For Al2CuSnS5 (P3m1), we seek the pressure at which the volume per atom comes to 16.7 Å³ within 0.1 Å³, using LDA calculations in SIESTA 5.4.2. Calculations are available only at 0, 2, 4 and 8 GPa, so the answer must be chosen from these settings.

The search begins at 0 GPa with a value of 17.6 Å³. The value so far is too high. Since pressure lowers the volume per atom, the next run uses 2 GPa, which gives 17.1 Å³. A straight line through the two latest results gives about 3.6 GPa for the target. The nearest available setting, 4 GPa, yields 16.7 Å³. The result is within the tolerance, which ends the search after three runs.

The table that follows gives each run in turn, from first to last.

```
pressure (GPa),volume per atom (Å³)
0,17.6
2,17.1
4,16.7
```